Candidates are drawn from 12 crystals that contain aluminium, and for each in turn the maximum zone-centre phonon frequency without LO shift is calculated with MACE-MPA-0 in MACE 0.3.16. The aim is a value of 692.61 cm⁻¹, within 20.00 cm⁻¹.

The following table gives, for each candidate, the bulk modulus as found in earlier calculations.

| candidate | structure | bulk modulus (GPa) |
|---|---|---|
| Al4CuIr | P4/mmm | 118.43 |
| InAlN2 | P3m1 | 146.05 |
| TiAlCu | I4mm | 128.50 |
| ScAlO3 | Imma | 182.73 |
| ScAlAs2 | Pnma | 59.13 |
| LuAlSe3 | C2/m | 48.33 |
| TiAl3Ir2 | P-3m1 | 145.21 |
| AlCoCu2 | R3m | 132.43 |
| Al3AsP2 | Imm2 | 93.55 |
| TiAlO3 | R3c | 197.26 |
| Ti2Cr2AlN3 | P6_3mc | 191.12 |
| AlInCd2O5 | P6_3/mmc | 128.19 |

Earlier results for crystals that contain aluminium show that those with a higher bulk modulus mostly have a higher maximum zone-centre phonon frequency without LO shift. This guides the choice of candidate.

For Al3AsP2, the first candidate, the maximum zone-centre phonon frequency without LO shift comes out at 412.00 cm⁻¹. The result falls short of the target. The next candidate is therefore ScAlO3, whose bulk modulus is higher at 182.73 GPa, and it yields 728.43 cm⁻¹. With the result above the target, InAlN2 follows, having a bulk modulus of 146.05 GPa, which is lower. Its result is 706.33 cm⁻¹. The result falls within the tolerance of the target, so this is the crystal being sought.